# Finding the biaxial strain in the (0001) plane that gives a target density for Si2Ge7Sn (R3m)

Question: at what biaxial strain in the (0001) plane does the density of Si2Ge7Sn (R3m) reach 4.57 g/cm³, within 0.01 g/cm³? I answered this with GFN1-xTB calculations in tblite 0.8.0. The setting can only take the values 0, +0.75, +1.5 and +2.25 %.

First run, at 0 %: 4.62 g/cm³. Current result: too high. Stretching a crystal usually lowers its density, so the correction points one way, and +0.75 % is the next run. It gives 4.58 g/cm³. That is within the tolerance of the target, so the search stops here after two runs.